Calculations with PET-OMat-S in UPET are used to find at which biaxial strain in the (001) plane the volume per atom of Ti2NiPtSi4 (Pm) comes to 14.73 Å³, within 0.02 Å³. The choice of setting is limited to -1, -0.5, 0, +0.5 and +1 %.

At 0 %, the first run gives 14.88 Å³. The last result is too high, and stretching a crystal usually gives it more volume. The next setting is -1 %. It yields 14.73 Å³. This is within the tolerance, so the search ends.